I look for the biaxial strain in the (010) plane at which the volume per atom of Al4SbAsP2 (Pmm2) comes to 22.76 Å³, within 0.04 Å³, using PBEsol in VASP 6.6.1. I could only run the calculations at -3, -2, -1 and 0 %.

I start at 0 %, which gives 23.05 Å³.

Because stretching a crystal usually gives it more volume and the current value is too high, the next setting to try is -1 %. It gives 22.73 Å³. This result is within the tolerance, which ends the search after two runs.